**Finding the biaxial strain in the (10-10) plane that gives SiC (P3m1) a chosen volume per atom**

The question for SiC (P3m1) is at which biaxial strain in the (10-10) plane its volume per atom reaches 10.0 Å³, within 0.1 Å³. We answer it with PET-OMat-S+D3(BJ) calculations in UPET. We cannot choose the setting freely, because runs are possible only at -1, 0, +1 and +2 %.

At 0 %, the starting point, the result is 10.3 Å³.

Our current result is too high. We know from physics that stretching a crystal usually gives it more volume. This points to −1 % as the next setting, and the calculation gives 10.1 Å³. This meets the target. The setting sought is −1 %, with 10.1 Å³, found after two runs.